# Finding the thickness of a hydrogen-capped film with (110) faces that gives SiGe (zinc blende) a chosen electron affinity

I want to find the thickness of a hydrogen-capped film with (110) faces at which SiGe (zinc blende) has an electron affinity of 3.090 eV, within 0.040 eV. For this I use HSE06 in VASP. For the structures I relied on a prior relaxation with PBE, a separate method from the one behind these numbers. Keep in mind that the only settings I am able to compute are 4, 7.9, 11.9 and 15.8 Å.

My first calculation is at 15.8 Å. It gives 3.291 eV.

My first run used a setting at one end of the range, and the value came out too high. That leaves settings on one side only, so I try 7.9 Å next, which gives 3.078 eV.

The result lies within the tolerance of the target, so I am done after two runs.